Using the unnamed code with PBE, we search for the biaxial strain in the (001) plane at which the volume per atom of ScTaFe3Pt3 (P-4m2) comes to 14.820 Å³ within 0.020 Å³. The calculations are limited to a fixed set of settings, namely -1, 0, +1 and +2 %.

We start at 0 %, which gives 14.697 Å³.

So far the value is too low. Since stretching a crystal usually gives it more volume, the next run moves to the side that this points to, with +1 %, and gives 14.824 Å³.

That is within the tolerance, so the search stops here.